### Search among crystals of space group Pmmn that contain oxygen for a target band gap

PBE calculations in the unnamed plane-wave code are run one candidate at a time to find which of 8 crystals of space group Pmmn that contain oxygen has a band gap of 2.91 eV, within 0.10 eV.

The table below lists the volume per atom of each candidate, taken from earlier calculations.

```
candidate,volume per atom (Å³)
InCuO,15.0
TaNbO,18.8
PbO,23.2
TiO3,11.6
ZnO,13.5
SnBi2O5,15.2
ZrPb2O5,17.3
Al2O5,11.4
```

Among crystals of space group Pmmn that contain oxygen, a larger volume per atom has mostly gone with a smaller band gap in earlier results. The search uses this as a guide.

1. First, TiO3 is calculated, giving 2.40 eV.
2. Since the result is too low, Al2O5 is chosen for its smaller volume per atom (11.4 Å³). It gives 2.88 eV.

That value lies within the tolerance, and the search among crystals ends here after two runs.